The task: find, among 11 crystals of two elements, a crystal whose minimum direct gap comes within 0.09 eV of 1.20 eV. VASP computes one candidate after the other with G0W0@r2SCAN. A prior relaxation with HSE06 fixes the crystal structures used here.

The following table gives the known mean atomic mass of each candidate.

| candidate | mean atomic mass (u) |
|---|---|
| SiGe (P-3m1) | 50 |
| BeSe (NiAs type) | 44 |
| YN (rock salt) | 51 |
| SiGe (P6_3mc) | 50 |
| MgS (P3m1) | 28 |
| Cu3As (ReO3 type) | 66 |
| AlSb (zinc blende) | 74 |
| Ga4C3 (R-3m) | 45 |
| ZnTe (P6_422) | 96 |
| CdS (P3m1) | 72 |
| SiSn (P6_3mc) | 73 |

For crystals of two elements, earlier results link the two properties in opposite directions: where the mean atomic mass is higher, the minimum direct gap is mostly smaller. That pattern steers the search. The first candidate is Cu3As, and its minimum direct gap comes out at 1.10 eV. Since the value lies below the target, we choose YN for its lower mean atomic mass, 51 u. Its result is 1.26 eV. The result meets the target of 1.20 eV, so this crystal is the answer.